The band gap of InAg2BS4 (I-4) should come to 1.49 eV, within 0.01 eV. The question is which thickness of a film with (100) faces achieves this. Runs with r2SCAN in the unnamed plane-wave code are used to find out. Only 5.5, 8.3, 11.1 and 13.9 Å can be used. Other settings are not available for runs.

At 13.9 Å, the first calculation gives 1.58 eV. The first run used the setting at one end of the range. Its value was too high. Only settings on one side remain. The next run uses 8.3 Å. It gives 1.50 eV. The result meets the target of 1.49 eV within the tolerance. The search stops after two runs.